Finding the biaxial strain in the (001) plane that gives TiSiO4 (C2) a target density

At which biaxial strain in the (001) plane does the density of TiSiO4 (C2) come to 1.89 g/cm³, within 0.01 g/cm³? To answer this, rigid-ion Morse calculations are run in LAMMPS at several settings. Runs are available only at the following settings: -1, 0, +1 and +2 %.

The starting point is +1 %, and the result there is 1.91 g/cm³. The current result is too high. Since stretching a crystal usually lowers its density, the next setting is chosen on the side that corrects this, which is +2 %. It gives 1.89 g/cm³. That is close enough to the target of 1.89 g/cm³, and the search stops after two runs.